**A crystal with a wanted minimum direct gap among crystals that contain germanium**

Using SIESTA and LDA, the minimum direct gap of 16 crystals that contain germanium is calculated candidate by candidate until one reaches 3.24 eV within 0.20 eV. Before these calculations, all structures were relaxed with a different method, PBEsol. For every candidate, the mean atomic mass is known in advance:

| candidate | mean atomic mass (u) |
|---|---|
| Mg2TiGeO6 (R3) | 27 |
| GeSn3O8 (Pmmm) | 46 |
| CaLi2GeO4 (I-42m) | 24 |
| ZnBeGeSnP4 (I-4) | 49 |
| SiGeO4 (P2_1/c) | 27 |
| SiGeSn2O6 (R3) | 43 |
| GeSn3O8 (I-42m) | 46 |
| TiGeO4 (P6_3mc) | 31 |
| Ca2ZrGeO6 (Amm2) | 34 |
| ZnGeP2 (I-42d) | 50 |
| Si5Ge2C3 (C2) | 32 |
| TiGeO4 (Cmmm) | 31 |
| Ti2Pt2SiGe (R3m) | 98 |
| GeSnO3 (cubic perovskite) | 48 |
| SiGe (Pmma) | 50 |
| GeSnTeSe (R3m) | 99 |

To guide the choice, we use a trend from earlier results for crystals that contain germanium: those with a higher mean atomic mass mostly have a smaller minimum direct gap.

For GeSn3O8 (Pmmm), the first candidate, the result is 0.43 eV. To bring the value up, the next candidate has a lower mean atomic mass: CaLi2GeO4 (24 u). It returns 4.38 eV. Too high, then. Next is Ca2ZrGeO6, whose mean atomic mass of 34 u is higher, and it yields 3.10 eV. With this crystal the search ends after three runs.